### Locating the strain along [11-20] under uniaxial stress at which Si3PbC4 (P3m1) reaches a target volume per atom

Calculations with PBE in VASP determine at which strain along [11-20] under uniaxial stress the volume per atom of Si3PbC4 (P3m1) comes to 12.387 Å³ within 0.009 Å³. The available settings are limited to -0.75, 0, +0.75 and +1.5 %.

Our starting point is 0 %, with a result of 12.324 Å³. We know that stretching a crystal usually gives it more volume. As the present value is too low, the search continues with +1.5 % and obtains 12.450 Å³. From a straight line through the two most recent runs, the target lies at roughly +0.75 %. At +0.75 %, the closest available setting, we find 12.387 Å³. This satisfies the tolerance, and the search concludes.